The task is to find the pressure at which ZrTiSi2 (Pmm2) has a lattice parameter c of 9.0211 Å, to within 0.0200 Å. Each run uses PET-MAD-S 1.6 in UPET. Runs can only be done at 0, 3, 6 and 9 GPa. Nothing in between is available.

We start at 0 GPa and obtain 9.5100 Å. The value so far is too high. Since pressure usually shortens the lattice parameters, the next run moves to 3 GPa, which gives 9.3509 Å.

A straight line through the two latest runs crosses the target at about 9.2 GPa. The run at 9 GPa, nearest to this, gives 9.0335 Å. The target of 9.0211 Å is met within the tolerance, and the search finishes after three runs.